This search looks for the biaxial strain in the (001) plane that gives BPO4 (I-4) a minimum optical phonon frequency of 221.43 cm⁻¹, with a tolerance of 0.70 cm⁻¹. All runs use MACE-MPA-0+D3(BJ) in MACE. The available settings are limited to 0, +0.75, +1.5 and +2.25 %.

The search starts at +2.25 %, which gives 212.44 cm⁻¹.

The starting setting lay at the limit of the range, and its value was below the target. All remaining candidates lay on one side of it. +0.75 % was tried next and gave 221.21 cm⁻¹.

This meets the target of 221.43 cm⁻¹ within the tolerance, and the search stops after two runs.